We search 11 films with (110) faces for one with an electron affinity of 3.95 eV within 0.20 eV, calculating electron affinity with PBE+D3(BJ) in CP2K 2026.2 for one candidate at a time.

Earlier calculations give the band gap of each candidate:

```
candidate      crystal structure                   film  band gap (eV)
In2Si2O7(110)               C2/m                 10.3 Å          2.074
Hg2TeSe(110)              Pmc2_1                  7.8 Å          0.660
CaHF(110)           half-Heusler                  7.6 Å          4.385
LiGaO2(110)               P4/mmm                  6.4 Å          0.455
ZnCdTeS(110)                   –  9 Å, S at the surface          1.070
KF(110)                rock salt                  9.4 Å          4.603
SiO2(110)                 rutile                 14.8 Å          3.755
LiCl(110)              rock salt                  7.2 Å          5.117
CuI(110)             zinc blende                 10.6 Å          1.553
GeSn(110)            zinc blende        6.5 Å, H-capped          0.899
InP(110)             zinc blende                 12.6 Å          1.055
```

Among films with (110) faces, previous calculations indicate that those with a larger band gap mostly have a smaller electron affinity, which is used to select the next candidate. Starting with Hg2TeSe(110), the electron affinity is 4.43 eV. This is above the target, so the next candidate has a larger band gap: ZnCdTeS(110), with a band gap of 1.070 eV. It gives 4.38 eV. Assuming a straight line through the last two results, the target lies at a band gap of about 4.596 eV. KF(110) (4.603 eV) is closest and yields 0.94 eV. The last two points, taken as linear, give a band gap of about 1.512 eV for the target. The nearest remaining candidate, CuI(110) with 1.553 eV, gives 3.12 eV. We find no crystal that meets the criterion. The expected band gap lies between 1.070 eV and 1.553 eV, as inferred from the computed values and the rule used to select candidates. None of the candidates not yet computed has a band gap in that range. The closest computed value, 4.38 eV, belongs to ZnCdTeS(110).